**A screen of crystals that contain tantalum for a given volume per atom**

We look for a volume per atom of 13.3 Å³, within 0.5 Å³, among 14 crystals that contain tantalum. Each candidate is calculated separately. The method is PBE, the program VASP 6.6.1. The table gives the known mean atomic mass of each candidate.

```
candidate	mean atomic mass (u)
Sm3Ta (P4/mmm)	158.0
Sc2Ta3O (P6/mmm)	108.1
TaNb2O5 (C2/m)	55.8
Ta3BN3 (P4mm)	85.1
TaI (R-3m)	153.9
Ta2SiO3 (P3m1)	73.0
Hf2TaN2 (R-3m)	113.2
Hf2TaO3 (R-3m)	97.7
TaAs (wurtzite)	127.9
Ta3BeAl (Pm-3m)	115.8
Ta3Cu (Fm-3m)	151.6
Ta2PtS4 (Cmmm)	97.9
LiTaO3 (R3c)	47.2
TaAlCl6 (R-3m)	52.6
```

Among crystals that contain tantalum, a higher mean atomic mass mostly goes with a larger volume per atom. Earlier results show this. It guides our choice. We begin with TaNb2O5 and obtain 11.8 Å³. Too low. We need a higher mean atomic mass, so we take Ta2SiO3 (73.0 u). It gives 13.2 Å³. This is the crystal we want. It took two runs to find it.